## Finding a crystal with a given minimum direct gap among crystals that contain gallium

Which of 11 crystals that contain gallium has a minimum direct gap of 2.98 eV, within 0.10 eV? We calculate the minimum direct gap one candidate at a time with PBEsol in GPAW. Before these calculations, the crystal structures were relaxed with PBE. The table below lists the mean atomic mass of each candidate, which is already known.

```json
[
  {"candidate": "AlGa5As6", "structure": "C222", "mean atomic mass (u)": 68.76},
  {"candidate": "ScGaInN3", "structure": "P3m1", "mean atomic mass (u)": 45.25},
  {"candidate": "Ga2CdO4", "structure": "spinel", "mean atomic mass (u)": 45.12},
  {"candidate": "Al3Ga2As3P2", "structure": "Imm2", "mean atomic mass (u)": 50.71},
  {"candidate": "AlGa5As6", "structure": "Cm", "mean atomic mass (u)": 68.76},
  {"candidate": "GaSbN2", "structure": "P3m1", "mean atomic mass (u)": 54.87},
  {"candidate": "Al7GaN8", "structure": "P3m1", "mean atomic mass (u)": 23.17},
  {"candidate": "Ga4B3P7", "structure": "Cm", "mean atomic mass (u)": 37.72},
  {"candidate": "AlGaO3", "structure": "C2/m", "mean atomic mass (u)": 28.94},
  {"candidate": "Sr2GaAgO4", "structure": "P4/mmm", "mean atomic mass (u)": 52.10},
  {"candidate": "AlGa2P3", "structure": "I-4m2", "mean atomic mass (u)": 43.23}
]
```

Earlier results for crystals that contain gallium show that those with a higher mean atomic mass mostly have a smaller minimum direct gap. This guides the choice of candidates.

First up is AlGa5As6 (C222): 0.40 eV.

Since the result falls short, the next pick has a lower mean atomic mass: Ga4B3P7 at 37.72 u, yielding 0.72 eV.

Too low. Moving to a lower mean atomic mass, we try Al7GaN8 (23.17 u) and get 3.39 eV.

A linear estimate based on the last two results gives a mean atomic mass of about 25.40 u. Of the remaining crystals, AlGaO3 is closest at 28.94 u, and its result is 3.00 eV.

Here the search ends, since this is the crystal that was looked for.